## On the share of Br replaced by Cl required for a given maximum zone-centre vibration frequency of Rb2SnBr6 (Fm-3m)

The question considered here is which share of Br replaced by Cl gives Rb2SnBr6 (Fm-3m) a maximum zone-centre vibration frequency of 213.59 cm⁻¹, to within 4.00 cm⁻¹. It is answered with PBEsol calculations carried out in VASP 6.6.1. The set of settings at which calculations were possible is limited to 0, 33.3, 66.7, 83.3 and 100 %.

At 100 %, the initial run yields 299.16 cm⁻¹.

A value that is too high at an extreme setting leaves only one direction open. Accordingly, 66.7 % was examined next, and it gave 291.67 cm⁻¹.

The last step moved the value in the right direction but not far enough, so the next calculation goes further, to 33.3 %. It gives 287.74 cm⁻¹.

Since the last step fell short, the next run proceeds further in the same direction, to 0 %. It gives 211.08 cm⁻¹.

With this result inside the tolerance, the search is complete after four runs.

For reference, the table below lists every run discussed so far, arranged in the order of execution.

```
share replaced (%)	max. vibration at Γ (cm⁻¹)
100	299.16
66.7	291.67
33.3	287.74
0	211.08
```